For LaCeMg2 (Heusler), the biaxial strain in the (001) plane is varied until the mean nearest-neighbour distance reaches 3.3818 Å within 0.0007 Å. Each run is a PET-OMat-S calculation in UPET 0.3.1. At present, the runs are limited to -1, -0.5, 0, +0.5 and +1 %.

The first run, at 0 %, gives 3.3851 Å. So far the result is too high, and stretching a crystal usually moves its atoms apart. This points to −0.5 % as the next setting. It gives 3.3819 Å. This is within the tolerance, so the search ends here.